The task is to identify, among 12 crystals of four elements, a crystal whose effective electron mass equals 0.540 mₑ within 0.020 mₑ. Calculations are performed with LDA in SIESTA for one candidate at a time. Values of the minimum direct gap from earlier calculations are available for all candidates and are listed below.

| candidate | structure | minimum direct gap (eV) |
|---|---|---|
| Ga2Cu2TeS3 | C2 | 0.79 |
| MgZn2CdSe4 | P3m1 | 1.06 |
| Al2Ga2InP5 | Imm2 | 1.39 |
| LiMgBO3 | C2/c | 4.90 |
| Al3Ga2As3P2 | R3m | 1.33 |
| AlBSbP | P3m1 | 1.31 |
| Al4TeSe2S | P3m1 | 1.34 |
| SrSn2PbO6 | P4/mmm | 2.02 |
| Ba2ZrTiO6 | Fm-3m | 2.32 |
| ZnInPTe | R3m | 0.52 |
| Sc2GaInS6 | R3 | 0.90 |
| Zr2HfTiO8 | Pm | 3.59 |

Among crystals of four elements, a larger minimum direct gap has in earlier results mostly gone together with a larger effective electron mass. The search uses this to decide which candidate to try.

The first candidate is Zr2HfTiO8, for which the effective electron mass comes out as 1.032 mₑ. To bring the value down toward the target, a crystal with a smaller minimum direct gap is chosen next: Al3Ga2As3P2, at 1.33 eV, which gives 0.340 mₑ. The straight line through the last two results hits the target near 1.98 eV in minimum direct gap. Of the crystals left, SrSn2PbO6 is nearest, with 2.02 eV. It comes out at 0.212 mₑ. With SrSn2PbO6 the value moved in the wrong direction, so the minimum direct gap alone does not decide the result. Nevertheless, the search is continued. Because the last result is too low, we move to Ba2ZrTiO6, whose minimum direct gap of 2.32 eV is larger. The calculation yields 0.545 mₑ. The crystal therefore matches the target within the tolerance and is the one the search was looking for.